Question: which of 12 films that contain niobium has a density of states near the Fermi level of 0.98 states/eV per atom, within 0.02 states/eV per atom? Density of states near the Fermi level was calculated one candidate at a time with PBEsol in VASP. Known mean nearest-neighbour distances from earlier calculations, per candidate:

```
candidate       crystal structure                    film  mean nearest-neighbour distance (Å)
NbSi3C4(11-20)               P3m1                   7.8 Å                                1.863
NbMo2(10-10)                P-3m1                   7.7 Å                                2.563
Nb2PtRu(110)               P4/mmm                   8.1 Å                                2.657
Nb3MoCN2(100)                I4mm                  10.9 Å                                2.094
Ti2NbN3(110)               I4/mmm                   8.6 Å                                2.065
Nb3Al8(100)                  C2/m                  13.8 Å                                2.696
NbVC2(11-20)                P-6m2                   4.5 Å                                1.872
TiNbAlC(11-20)              P-3m1                   7.7 Å                                2.245
Hf3Ti2Nb4(100)                  –  7 Å, Nb at the surface                                2.757
TaNb2C3(001)               I4/mmm                   6.7 Å                                2.153
ScNbGa2(110)                    –  8 Å, Nb at the surface                                2.806
NbWSi4(010)                P2_1/m                   4.6 Å                                2.538
```

Previous results for films that contain niobium say that a larger mean nearest-neighbour distance mostly means a higher density of states near the Fermi level, at least within this group. The search relies on that.

First candidate: Ti2NbN3(110), with a density of states near the Fermi level of 0.48 states/eV per atom. The result is too low. NbWSi4(010), whose mean nearest-neighbour distance is 2.538 Å and so larger, gives 0.79 states/eV per atom. Since the value is too low, a larger mean nearest-neighbour distance is needed. Hf3Ti2Nb4(100), with 2.757 Å, gives 1.51 states/eV per atom. A straight line through the last two results puts the target at a mean nearest-neighbour distance of about 2.596 Å. The closest remaining candidate is NbMo2(10-10) (2.563 Å), which gives 0.82 states/eV per atom. Linear estimate from the last two points: mean nearest-neighbour distance about 2.608 Å. Nearest candidate left: Nb2PtRu(110) at 2.657 Å. Result: 0.99 states/eV per atom. Nb2PtRu(110) meets the target with 0.99 states/eV per atom, after five runs.